Picking one of the crystals of three elements by its effective hole mass

The target was an effective hole mass of 3.690 mₑ, within 0.070 mₑ, and the candidates were 9 crystals of three elements. I calculated them one at a time with r2SCAN+D3(BJ) in GPAW. The geometries came from an earlier relaxation with PBE.

The band gap of each candidate was already known from earlier calculations:

```
candidate	band gap (eV)
Ga6As5P (Cm)	0.9
K6HgTe4 (P6_3mc)	1.7
ZnGeCl6 (R-3)	1.7
GaP3O9 (Cc)	5.5
GaBiO3 (R-3c)	2.8
BaMgS2 (R-3m)	2.3
SrCdF4 (P4/mmm)	4.6
Al3SbAs2 (P3m1)	1.0
Cu3AgCl4 (P-43m)	0.7
```

In earlier results for crystals of three elements, the effective hole mass was mostly larger when the band gap was larger, which I used to pick the next candidate. The search began with SrCdF4, for which I got 2.035 mₑ. The result was below the target, so the next candidate needed a larger band gap. I chose GaP3O9 (5.5 eV), which gave 3.720 mₑ. That matched the target of 3.690 mₑ within the tolerance, which made this crystal the answer.